For InAs (wurtzite), which thickness of a film with (10-10) faces gives a band gap of 1.4 eV, within 0.1 eV? We answer this with calculations in VASP 6.6.1, using HSE06. The calculations use structures that had previously been relaxed with PBE. Calculations can be run only at the following settings: 3.8, 7.5, 11.3 and 15.1 Å.

We begin at 15.1 Å, which gives 0.9 eV.

With the first run already at an end of the range and its value too low, there was just one direction left to go. Moving that way to 11.3 Å gave 1.1 eV.

We are closer but not yet there. A run further on, at 3.8 Å, yields 2.0 eV.

The results at 3.8 Å and 11.3 Å bracket the target. The next run is therefore at 7.5 Å, between them, and yields 1.4 eV.

The result falls within the tolerance, so no further runs are needed. In all, four runs were made.